# Finding the pressure at which Al7GaP4N4 (Pm) reaches a target lattice parameter b

Exercise: at which pressure does the lattice parameter b of Al7GaP4N4 (Pm) reach 3.416 Å, within 0.002 Å? Calculations with PBEsol in VASP 6.6.1 answer this. Only the settings 0, 2, 4 and 6 GPa can be used for runs.

A first run at 0 GPa yields 3.466 Å. Because pressure usually shortens the lattice parameters, a result that is too high calls for 4 GPa next. It gives 3.431 Å. Drawing a straight line through the last two points puts the target near 5.7 GPa. We run the nearest setting, 6 GPa, and get 3.417 Å. This matches 3.416 Å within the tolerance, which ends the search.